Among 9 crystals that contain barium, we looked for a volume per atom of 16.392 Å³, within 0.700 Å³. The volume per atom was computed with PBE in GPAW 26.7.0 for one candidate at a time. The mean atomic mass of each candidate is known and given in the table.

| candidate | mean atomic mass (u) |
|---|---|
| BaCaGa4 (Pmmm) | 76.05 |
| BaTiAl2O6 (P4/mmm) | 33.52 |
| BaCaTi2O6 (Fm-3m) | 36.91 |
| BaB2H2 (P-3m1) | 32.19 |
| BaSb2 (Cmmm) | 126.95 |
| Ba2SrZrTi2O9 (Cmmm) | 46.22 |
| BaTi2SnO6 (P4mm) | 44.78 |
| BaSrSi4 (P-3m1) | 56.22 |
| BaCl2 (P-62m) | 69.41 |

The choice of candidates followed a trend from earlier results for crystals that contain barium. In these, the mean atomic mass and the volume per atom mostly rise together.

1. The first calculation, for BaB2H2, gives 11.475 Å³.
2. The result falls short of the target. Ba2SrZrTi2O9, with its higher mean atomic mass of 46.22 u, gives 13.502 Å³.
3. A straight line through the last two results puts the target at a mean atomic mass of about 66.22 u. Of the remaining candidates, BaCl2 comes nearest (69.41 u). It gives 30.163 Å³.
4. The value is too high. The next candidate, BaSrSi4, has a lower mean atomic mass of 56.22 u and gives 24.698 Å³.

The search ends here with no result. The mean atomic mass sought lies between 46.22 u and 56.22 u, as follows from the computed values and the search rule. None of the uncomputed candidates falls in this window. The closest result remains that of Ba2SrZrTi2O9, at 13.502 Å³, against a target of 16.392 Å³.